## Al2SeS (single layer): setting the minimum direct gap by biaxial strain in its plane

This brief seeks the biaxial strain in its plane that brings the minimum direct gap of Al2SeS (single layer) to 2.610 eV within 0.006 eV, using PBE in VASP 6.6.1. The choice of setting is confined to -2, -1, 0, +1 and +2 %.

First run: 2.679 eV at 0 %. Too high, but a single run cannot show which way to go. A second run at -2 % gives 2.735 eV.

By a linear estimate the target lies at about +2.5 %. The nearest setting is +2 %, and it returns 2.612 eV. This is within the tolerance, so the search ends.